This search looks for the biaxial strain in the (0001) plane that brings the volume per atom of Bi8Te9 (R-3m) to 34.31 Å³, within 0.03 Å³, using PBE+D3(BJ) in Quantum ESPRESSO 7.5. Runs are possible only at 0, +0.75, +1.5 and +2.25 %.

First run at 0 % gives 33.67 Å³.

Current result too low, and stretching a crystal usually gives it more volume, so the search moves to +1.5 %. Result: 34.11 Å³.

By a straight line through the last two points, the target lies at about +2.18 %. The run at +2.25 %, the closest setting available, gives 34.32 Å³.

Target reached within the tolerance after three runs, so no further runs are needed.